**Screening of films with (010) faces that contain gold for a target work function**

The question addressed was which of 9 films with (010) faces that contain gold attains a work function of 4.037 eV, within 0.030 eV. The work function was calculated successively for single candidates, using PBEsol with GPAW 26.7.0.

The table below gives the mean nearest-neighbour distance of each candidate, as obtained in earlier calculations.

\begin{tabular}{lrrr}
\hline
candidate & crystal structure & film & mean nearest-neighbour distance (Å) \\
\hline
AuSe(010) & – & 8 Å, Au at the surface & 2.4879 \\
CuAuSe2(010) & – & 8 Å, Cu at the surface & 2.3744 \\
AgAu(010) & Pmmn & 8.1 Å & 2.8419 \\
AgAu2Sn(010) & Cmcm & 10.2 Å & 2.8844 \\
AuPdSn8(010) & C222 & 17.4 Å & 2.7706 \\
InCoAuBi(010) & Pmn2\_1 & 14.2 Å & 2.6441 \\
Ca3Au(010) & Pnma & 9.7 Å & 2.9893 \\
In8CuAu(010) & C222 & 6.0 Å & 2.7298 \\
CuAuSn2(010) & Pnnm & 7.3 Å & 2.6448 \\
\hline
\end{tabular}

Earlier results for films with (010) faces that contain gold show that those with a larger mean nearest-neighbour distance mostly have a smaller work function. This is used to guide the choice of candidates.

1. The calculations began with CuAuSn2(010), whose work function came out as 4.269 eV.
2. The value exceeds the target. Accordingly, In8CuAu(010), whose mean nearest-neighbour distance is larger at 2.7298 Å, was calculated next and yielded 4.045 eV.

This crystal is therefore the one that was sought, and the search is ended.